This memo describes a search for the share of P replaced by As at which AlInP2 (P-4m2) has a density of 4.0 g/cm³, with a tolerance of 0.1 g/cm³. The calculations use PBEsol in VASP. Calculations are available only at the following settings: 0, 25, 50, 75 and 100 %.

The search begins at 75 %, which gives 4.5 g/cm³. With the value too high and only one run available, the correct direction is unknown. A run at 100 % gives 4.8 g/cm³. From a straight line through the previous two points, the target should be reached at roughly 33 %. The next run, at 25 %, gives 4.0 g/cm³. This meets the tolerance, and the search is complete after three runs.

The table below lists each run described above, in the order performed.

```
share replaced (%)  density (g/cm³)
75                              4.5
100                             4.8
25                              4.0
```